We have 12 films that contain titanium and want the one whose work function is 3.50 eV, give or take 0.07 eV. Each candidate is calculated separately with r2SCAN in VASP 6.6.1. Earlier calculations give the following mean nearest-neighbour distances for the candidates:

\begin{tabular}{lrrr}
\hline
candidate & crystal structure & film & mean nearest-neighbour distance (Å) \\
\hline
Ti2SiGe(100) & Pmn2\_1 & 5.5 Å & 2.488 \\
TiW3(100) & C2/m & 4.5 Å & 2.593 \\
ZrTiSi4(001) & P2/c & 4.3 Å & 2.460 \\
HfTiN2(100) & C2/m & 13.9 Å & 2.093 \\
ZrTi2CN2(110) & I4/mmm & 8.8 Å & 2.084 \\
ZrTiSi3Ge(100) & C2 & 4.3 Å & 2.484 \\
TiIrSi2(010) & Pmc2\_1 & 4.6 Å & 2.422 \\
Ti3MoN2(010) & Imm2 & 4.2 Å & 2.012 \\
TiMoN(110) & I4\_1md & 7.4 Å & 1.988 \\
ScTi2N3(010) & Immm & 6.4 Å & 2.097 \\
TiSiGe(100) & Fdd2 & 3.7 Å & 2.480 \\
TiSb2(101) & I4/mcm & 4.3 Å & 2.773 \\
\hline
\end{tabular}

Among films that contain titanium, a larger mean nearest-neighbour distance has mostly gone together with a larger work function in earlier results, and we can use that to pick candidates. The calculation for Ti2SiGe(100), the first candidate, gives 4.11 eV. We are above the target, so I chose TiIrSi2(010), which has a smaller mean nearest-neighbour distance (2.422 Å). The calculation gives 4.89 eV. So TiIrSi2(010) didn't follow the trend. Its result is further off, and the mean nearest-neighbour distance is evidently not all that counts. To bring the value down, the next candidate needs a smaller mean nearest-neighbour distance. That is TiMoN(110), with 1.988 Å, which gives 3.45 eV. So this crystal is the one, found after three runs.